For Tl3AsSe3 (R3m), we look for the biaxial strain in the (10-10) plane that brings the volume per atom to 30.62 Å³, allowing a tolerance of 0.05 Å³. Each run is a calculation with PET-MAD-S 1.6 in UPET. We should keep in mind that runs can only be made at the following settings: -2, -1, 0, +1 and +2 %.

The first calculation is done at 0 %. It gives 30.48 Å³. The value so far is too low. Since stretching a crystal usually gives it more volume, the next setting should lie on the side this indicates, and so we take +1 %, which gives 30.73 Å³. So the search stops short. The results for 0 % and +1 %, which are adjacent settings, bracket the target of 30.62 Å³, but neither is close enough. Of the two, +1 % comes nearer, at 30.73 Å³. Drawing a straight line between them, the target would be reached at about +0.6 %.